Which of 13 crystals of space group Pm-3m reaches a longitudinal speed of sound of 4.74 km/s, to within 0.10 km/s? Candidates are calculated in turn with LDA in Quantum ESPRESSO. Earlier calculations give the volume per atom of each candidate, listed in the table below.

\begin{tabular}{lr}
\hline
candidate & volume per atom (Å³) \\
\hline
LaB6 & 9.867 \\
Ca4Se3O & 21.979 \\
Ba3MgO4 & 18.459 \\
YPb3S4 & 23.863 \\
Sc3GaPb & 24.009 \\
BaMg3O4 & 13.277 \\
LaSc3As4 & 21.699 \\
SrPb3S4 & 25.071 \\
La4As3P & 27.489 \\
Sr4TeS3 & 28.196 \\
Y4As3P & 22.723 \\
Hf4CN3 & 11.338 \\
Sc3PbS4 & 18.757 \\
\hline
\end{tabular}

Within crystals of space group Pm-3m, those with a larger volume per atom have mostly shown a lower longitudinal speed of sound in earlier results, and the selection follows this rule. First, BaMg3O4 is calculated, giving a longitudinal speed of sound of 6.94 km/s. A value that is too high calls for a larger volume per atom, so Y4As3P, whose volume per atom is 22.723 Å³, is calculated next, giving 5.52 km/s. Joining the last two points by a straight line gives about 27.912 Å³ as the volume per atom for the target. Among those left, Sr4TeS3 at 28.196 Å³ is nearest, with a result of 4.73 km/s. This is the crystal that matches 4.74 km/s, found after three runs.